RbBr (rock salt): adjusting thickness of a film with (110) faces to reach a target band gap

We look for the thickness of a film with (110) faces that brings the band gap of RbBr (rock salt) to 3.778 eV, within 0.003 eV, calculating each setting with PBEsol in ABINIT 10.8.3. The settings available for the runs are 4.8, 9.7, 14.5 and 19.4 Å, and no others.

The search opens with a run at 4.8 Å, which gives 4.135 eV. The value from the first run, made at the extreme setting, is too high. With only one direction left, we take 14.5 Å next. The result is 3.788 eV.

This moved in the right direction, though not far enough. The next run is further on, at 19.4 Å, and gives 3.780 eV. The result matches the target within the tolerance, so we stop here.